Which biaxial strain in the (001) plane brings the volume per atom of ZrHf2TiO8 (P-42m) to 10.87 Å³, give or take 0.03 Å³? The answer comes from PW91 calculations in SIESTA 5.4.2. No values are stored for settings other than -2.4, -1.2, 0, +1.2 and +2.4 %.

First, at +1.2 %: 11.18 Å³. So far the result is too high, and stretching a crystal usually gives it more volume. This points to -1.2 % as the next setting. It gives 10.87 Å³. With the target of 10.87 Å³ met within the tolerance, the search ends.